We determine the biaxial strain in the (001) plane at which NiCu2Sn (Cmcm) attains a density of 9.45 g/cm³ to within 0.01 g/cm³, using PBEsol in SIESTA. Runs can be carried out only at -1, -0.5, 0, +0.5 and +1 %, with no intermediate settings.

We start at 0 % and obtain 9.39 g/cm³.

-0.5 % is chosen next because the value is too low and stretching a crystal usually lowers its density. This run gives 9.45 g/cm³.

The result is close enough to the target of 9.45 g/cm³, so no further runs are needed.